Which of 10 films that contain niobium has an ionisation energy of 7.229 eV, within 0.100 eV? We calculate the ionisation energy for one candidate at a time, with r2SCAN in VASP. Before these calculations, all structures had been relaxed with PBEsol. The table lists the band gap of each candidate as obtained in earlier calculations.

| candidate | crystal structure | film | band gap (eV) |
|---|---|---|---|
| NbInO4(001) | P2/c | 5.1 Å | 3.2 |
| Nb2Te3(010) | C2/m | 3.6 Å | 0.3 |
| NbSiC2(11-20) | P6_3mc | 6.4 Å | 0.7 |
| NbSi2C3(11-20) | P3m1 | 6.3 Å | 0.2 |
| NbGaO4(110) | C2/m | 10.8 Å | 3.8 |
| LaNbSi2O8(100) | I-4m2 | 10.3 Å | 2.8 |
| Ba2YNbO6(110) | – | 9 Å, O at the surface | 2.8 |
| NbNO(010) | P2_1/c | 10.0 Å | 1.1 |
| TaNbO5(010) | P2_1/m | 3.8 Å | 3.1 |
| NbVO4(010) | Pmma | 3.9 Å | 0.2 |

Earlier results for films that contain niobium show that those with a larger band gap mostly have a higher ionisation energy. This guides the choice.

NbNO(010) comes first and gives 3.108 eV. The value falls short, so we choose a larger band gap. NbInO4(001), with 3.2 eV, gives 7.221 eV. NbInO4(001) meets the target with 7.221 eV, after two runs.